## Setting the volume per atom of Al3Ga2InN6 (Cm) through the strain along [001] under uniaxial stress

For Al3Ga2InN6 (Cm), the strain along [001] under uniaxial stress is sought at which the volume per atom comes to 11.55 Å³ within 0.01 Å³. The runs use PBEsol in VASP 6.6.1. Calculations are available only at the following settings: -0.5, 0, +0.5 and +1 %.

A first run is made at 0 %. It gives 11.52 Å³. Because stretching a crystal usually gives it more volume and the value so far is too low, +0.5 % is the setting to try next. It gives 11.55 Å³. With this value inside the tolerance, the search is complete after two runs.